## Choosing the biaxial strain in the (001) plane for a set volume per atom in CuSbS2 (Pnma)

The question is which biaxial strain in the (001) plane brings the volume per atom of CuSbS2 (Pnma) to 21.38 Å³ within 0.04 Å³. It is answered by runs with PBE in VASP 6.6.1. Results can be obtained at -0.8, 0, +0.8 and +1.6 % only.

A first calculation at +1.6 % yields 21.68 Å³. So far the value is too high. It is known that stretching a crystal usually gives it more volume. This points to 0 % as the next setting. The result is 21.29 Å³. The target lies between the results at 0 % and +1.6 %. So the next run is at +0.8 %, between them. It gives 21.48 Å³. No setting meets the target. The target 21.38 Å³ falls between the results for 0 % and +0.8 %, which are neighbours. Both miss the tolerance. The nearer one is 0 %, at 21.29 Å³. Linear interpolation gives about +0.38 %.